Calculations with GPAW 26.7.0 at the r2SCAN level were used to find the pressure for which the volume per atom of CsHgF3 (cubic perovskite) lies within 0.1 Å³ of 18.7 Å³. Only a fixed set of settings could be run, namely 0, 2.5, 5 and 10 GPa.

The starting point was 0 GPa, where the value came out as 19.5 Å³. The last result was too high, and because pressure lowers the volume per atom, the following run used 5 GPa. It returned 18.2 Å³. A linear estimate from the last two results puts the target near 3.1 GPa. I used the closest available setting, 2.5 GPa, which gave 18.7 Å³. This falls within the tolerance, and the search was complete.

The complete sequence of runs is given below.

```
pressure (GPa),volume per atom (Å³)
0,19.5
5,18.2
2.5,18.7
```